**Volume per atom required for a given pressure of Li (fcc)**

For Li (fcc), the volume per atom was sought at which the pressure equals -0.8 GPa to within 0.1 GPa, using the unnamed plane-wave code with r2SCAN. The runs are restricted to the settings 19.3, 20.139, 20.347, 20.978, 21.817, 22.656 and 23.495 Å³.

An initial calculation at 20.139 Å³ resulted in 0.6 GPa. Because a smaller volume means a higher pressure, a result that is too high indicates on which side the next setting lies. 21.817 Å³ was therefore run, giving -0.5 GPa. A straight line through the last two runs reaches the target at about 22.27 Å³. The nearest available setting, 22.656 Å³, gave -0.9 GPa. With this result inside the tolerance, the search was concluded after three runs.